## Matching a target maximum zone-centre phonon frequency without LO shift within crystals of space group R3m

Question: which of 11 crystals of space group R3m reaches a maximum zone-centre phonon frequency without LO shift of 499 cm⁻¹, within 20 cm⁻¹? I answer it one calculation at a time, with PBE in VASP 6.6.1.

From previous calculations, the candidates have the following mean nearest-neighbour distances:

<table>
<tr><th>candidate</th><th>mean nearest-neighbour distance (Å)</th></tr>
<tr><td>AlBSbP</td><td>2.163</td></tr>
<tr><td>Al3InSb4</td><td>2.714</td></tr>
<tr><td>CsLaNF</td><td>2.678</td></tr>
<tr><td>InBSbAs</td><td>2.323</td></tr>
<tr><td>AlAgSeS</td><td>2.338</td></tr>
<tr><td>Tl3SbTe3</td><td>3.068</td></tr>
<tr><td>MgPbS2</td><td>2.567</td></tr>
<tr><td>CaCO3</td><td>1.515</td></tr>
<tr><td>Al2GaIn2As5</td><td>2.529</td></tr>
<tr><td>Al4SbAs2P</td><td>2.474</td></tr>
<tr><td>Ge4Sn</td><td>2.532</td></tr>
</table>

For crystals of space group R3m, I know from earlier results that the maximum zone-centre phonon frequency without LO shift is mostly lower when the mean nearest-neighbour distance is larger. I pick candidates accordingly.

Starting with Tl3SbTe3: 153 cm⁻¹. Below target. The next choice is CsLaNF, with a smaller mean nearest-neighbour distance of 2.678 Å, giving 400 cm⁻¹. A straight line through the last two results puts the target at a mean nearest-neighbour distance of about 2.522 Å. Of those left, Al2GaIn2As5 comes nearest, at 2.529 Å. It gives 355 cm⁻¹. Against expectation, Al2GaIn2As5 ends up further from the target. Other things besides the mean nearest-neighbour distance matter. I carry on. Since the result lies below the target, the next candidate has a smaller mean nearest-neighbour distance. It is InBSbAs, at 2.323 Å, and it gives 580 cm⁻¹. A linear estimate gives a mean nearest-neighbour distance of about 2.397 Å. Among the remaining candidates, AlAgSeS is closest with 2.338 Å. It gives 510 cm⁻¹. This crystal fits, which ends the search.